The aim here is to find the strain along [100] under uniaxial stress at which SiPbCl6 (C2) has a transverse strain of 0.4 %, give or take 0.1 %. Each run uses PBE+D3(BJ) in VASP 6.6.1. Runs can be done only at -2.4, -1.2, +1.2 and +2.4 %, and at no other settings.

First up is +1.2 %, giving -0.4 %. The value so far is too low. Since a crystal that is stretched in one direction usually shrinks across it, the next run uses -1.2 %, which gives 0.4 %. This is close enough to 0.4 %, and the search ends.